Which of 10 crystals that contain scandium has a maximum zone-centre phonon frequency without LO shift of 285.2 cm⁻¹, to within 20.0 cm⁻¹? The maximum zone-centre phonon frequency without LO shift is obtained candidate by candidate from LDA calculations in GPAW. From earlier calculations, the candidates have the following values of volume per atom.

| candidate | structure | volume per atom (Å³) |
|---|---|---|
| ScInN2 | P4/mmm | 11.5 |
| ScIn3Te4 | I-42m | 29.1 |
| ScB2C2 | P4/mbm | 8.6 |
| Sc2SeO2 | I-4m2 | 15.4 |
| ScAlSe3 | P3m1 | 23.2 |
| ScAu2 | I4/mmm | 17.5 |
| ScGaAg2 | Heusler | 16.5 |
| ScTlO2 | R-3m | 13.7 |
| ScInN2 | P3m1 | 14.2 |
| ScB2 | P6/mmm | 9.6 |

The choice of candidates rests on a trend seen in earlier results for crystals that contain scandium, where a larger volume per atom mostly comes with a lower maximum zone-centre phonon frequency without LO shift.

The initial calculation, for Sc2SeO2, yields 601.1 cm⁻¹.

A result above the target calls for a crystal with a larger volume per atom. The next candidate, ScAlSe3 (23.2 Å³), gives 438.8 cm⁻¹.

The value lies above the target. The search therefore moves to ScIn3Te4, with a larger volume per atom of 29.1 Å³, and obtains 227.7 cm⁻¹.

The search ended without a match. The results so far and the rule that guided the search place the wanted crystal at a volume per atom between 23.2 Å³ and 29.1 Å³, but none of the untried candidates lies in that range. The closest result was that of ScIn3Te4, at 227.7 cm⁻¹.